**Which of the crystals of four elements reaches the wanted Young's modulus**

Out of 12 crystals of four elements, one with a Young's modulus of 257.91 GPa is sought, within 9.00 GPa. Each candidate is calculated in turn with PBEsol in VASP 6.6.1. Previous calculations provide the mean nearest-neighbour distance for all candidates:

| candidate | mean nearest-neighbour distance (Å) |
|---|---|
| MgZnCd2Te4 (Cm) | 2.72 |
| Sr2AgAuO4 (C2/m) | 2.16 |
| Bi4TeSeO4 (Cmmm) | 2.53 |
| BaSn2PbS4 (C2/m) | 2.86 |
| Y4Hf3TiO14 (R-3m) | 2.07 |
| ScAl2GaN4 (P2/m) | 2.06 |
| CsRbAg4I6 (Amm2) | 2.97 |
| CsZn4Sb2As (P4/mmm) | 2.81 |
| GaInCu2S4 (I-42m) | 2.30 |
| Mg2HgSeS2 (P3m1) | 2.49 |
| K2Li2TeS (Imma) | 2.82 |
| GaInAg2O4 (P-3m1) | 2.07 |

Previous results for crystals of four elements suggest a link: a larger mean nearest-neighbour distance mostly comes with a lower Young's modulus. The choice of candidates follows this.

The first calculation, for K2Li2TeS, gives 34.09 GPa. Since the value is too low, Sr2AgAuO4 is chosen next for its smaller mean nearest-neighbour distance, 2.16 Å. It gives 89.31 GPa. Too low. The search moves to a smaller mean nearest-neighbour distance and takes ScAl2GaN4 (2.06 Å). Its result is 401.12 GPa. Since the value is too high, Y4Hf3TiO14 is chosen next for its larger mean nearest-neighbour distance, 2.07 Å. It gives 258.03 GPa. This crystal is the one that was looked for, and the search ends after four runs.